Question: at which biaxial strain in the (001) plane does the volume per atom of NiGe2 (Cmce) reach 15.40 Å³, within 0.02 Å³? Calculations with SevenNet-0 in SevenNet 0.13.0 answer it. Runs are possible only at -2, -1, 0, +1 and +2 %.

A run at 0 % opens the search with 15.29 Å³.

With the value too low, the search turns to +1 %, because stretching a crystal usually gives it more volume. The run gives 15.41 Å³.

The result is close enough to the target of 15.40 Å³. The search stops here.